### Screening crystals that contain silver for a target phonon-limited resistivity at 300 K

The question is which of 10 crystals that contain silver has a phonon-limited resistivity at 300 K of 84 μΩ cm, within 1 μΩ cm. The phonon-limited resistivity at 300 K is calculated with PBEsol in the unnamed code, one candidate after the other.

For each candidate, the Fermi velocity is known from earlier calculations. The table shows these values.

```
candidate   structure  mean Fermi velocity (×10⁵ m/s)
AgIr2W         P4/mmm                            5.26
Ag3Pt            Pmmm                            7.78
InAg2Au         P-3m1                           10.38
AgRhRu2          P3m1                            4.08
AlCuAgIr         P3m1                            6.67
Ti2AlAg          P3m1                            2.63
TaNbAg2        P4/mmm                            4.95
AgRu3          I4/mmm                            3.70
AgPtMo2          Pmm2                            3.81
AgPt3      Cu3Au type                            4.32
```

Earlier results for crystals that contain silver show that those with a higher Fermi velocity mostly have a lower phonon-limited resistivity at 300 K. This guides the choice.

The first candidate is AgRhRu2. Its phonon-limited resistivity at 300 K comes out as 16 μΩ cm.

Too low. We pick a candidate with a lower Fermi velocity, Ti2AlAg (2.63 ×10⁵ m/s). The result is 85 μΩ cm.

This is the crystal the search looked for.